Screening films that contain manganese for a target net spin moment per atom

This search covers 10 films that contain manganese. We seek a net spin moment per atom of 0.6 μB within 0.1 μB. Each candidate is calculated in turn with PBE in Quantum ESPRESSO.

Earlier calculations give the mean nearest-neighbour distance of each candidate:

```
candidate      crystal structure    film  mean nearest-neighbour distance (Å)
MnNi2Sn(110)             Heusler   8.6 Å                               2.5421
NbMnP2(10-10)              P-3m1   5.7 Å                               2.3928
MnNiAs(110)         half-Heusler   6.0 Å                               2.4019
KMnS2(001)                  C2/c   7.3 Å                               2.4547
Mn2NiAg(110)              P4/mmm   8.1 Å                               2.5473
BaMnO3(11-20)           P6_3/mmc  11.5 Å                               2.0711
MnGaNi2(100)              I4/mmm   5.7 Å                               2.4783
MnCdS2(100)               Pmn2_1   8.2 Å                               2.4004
MnCoPd2(110)                Pmmm   4.4 Å                               2.5522
MnS(001)               rock salt  15.3 Å                               2.5248
```

This trend holds for films that contain manganese in earlier results: a larger mean nearest-neighbour distance mostly means a larger net spin moment per atom. It guides the next choice. We start with MnS(001). It gives 2.3 μB. Since the value is too high, we try BaMnO3(11-20). Its mean nearest-neighbour distance of 2.0711 Å is smaller. The result is 0.6 μB. It meets the target within the tolerance. The search ends after two runs.